Locating the pressure that gives Zr2HfO6 (P-3m1) a chosen volume per atom

This brief seeks the pressure that brings the volume per atom of Zr2HfO6 (P-3m1) to 10.88 Å³ within 0.02 Å³, using SevenNet-l3i5 in SevenNet. The available settings are limited to 0, 2, 4 and 8 GPa.

Starting at 0 GPa gives 11.22 Å³. Because pressure lowers the volume per atom, a value that is too high points towards 4 GPa. That setting yields 11.04 Å³. By a linear estimate the target lies at about 7.6 GPa. The nearest setting is 8 GPa, and it returns 10.87 Å³. The result is close enough to the target, and no further runs are needed.